# Selection of crystals of space group Pnma by band gap

The objective is to find, among 11 crystals of space group Pnma, a crystal whose band gap is 2.944 eV within 0.200 eV. Each candidate is calculated separately with HSE06@PBE in GPAW 26.7.0. Structural relaxation was carried out in advance with PBE, not with the method used for the values reported here.

Each candidate is listed below together with its known mean atomic mass.

```
candidate  mean atomic mass (u)
KNaSe                        47
SrCaSn                       82
NaSbO3                       39
HfSO5                        42
BaCO3                        39
SrCaSi                       52
CaSO3                        24
SrZrO3                       45
SrCaGe                       67
ZrPbS3                       79
Ba2ZnS3                      73
```

For crystals of space group Pnma, earlier results indicate that the band gap is mostly smaller where the mean atomic mass is higher. This trend is used to select the next candidate.

The search begins with BaCO3. Its band gap is calculated as 6.069 eV. With the result too high, a candidate with a higher mean atomic mass is selected, namely Ba2ZnS3 at 73 u. It yields 2.990 eV. This crystal matches the target of 2.944 eV within the tolerance. The search ends after two runs.